The aim is to find which of 11 crystals of space group R3m that contain tellurium has a transverse speed of sound of 0.8 km/s to within 0.1 km/s. Candidates are taken one at a time and calculated with PET-OMat-S in UPET 0.3.1. The candidates and their volume per atom, as known from earlier calculations, are these:

| candidate | volume per atom (Å³) |
|---|---|
| Mg2Hg2TeSe3 | 30.553 |
| ZnCuTeS | 22.548 |
| CdPb4Te4S | 32.288 |
| Cd5Te4Se | 35.023 |
| BeCd4Te4Se | 32.230 |
| MnCuTeSe | 20.016 |
| CdSiTeC | 22.809 |
| SnPb4TeSe4 | 30.636 |
| ScAuTe2 | 34.095 |
| ZnInAsTe | 29.685 |
| Y2Pd2SiTe | 22.885 |

In crystals of space group R3m that contain tellurium, as earlier results show, the transverse speed of sound mostly decreases as the volume per atom becomes larger. This served as our guide in the search.

For MnCuTeSe, the first candidate, the calculated transverse speed of sound is 1.9 km/s.

The result is above the target. We therefore pick CdPb4Te4S, whose volume per atom is larger at 32.288 Å³, and obtain 0.8 km/s.

This crystal is the one the search was after. Finding it took two runs in total.